## Finding the pressure that gives WMoP2Cl2 (P-6m2) a chosen lattice parameter c

Problem: find the pressure for which the calculated lattice parameter c of WMoP2Cl2 (P-6m2) lies within 0.0300 Å of 12.5951 Å. Method: PBE+D3(BJ), in GPAW. Only the following settings are available for runs: 0, 1.5, 3 and 6 GPa.

At 3 GPa, the starting point, the result is 12.5075 Å. Our current result is too low. We know that pressure usually shortens the lattice parameters, and this tells us to move to 1.5 GPa. There the value is 12.6537 Å. The available settings 1.5 GPa and 3 GPa are neighbours, and the target of 12.5951 Å lies between their results, yet neither result is within the tolerance. The closest of the two is 1.5 GPa, with 12.6537 Å. A straight line between the two results reaches the target at about 2.1 GPa.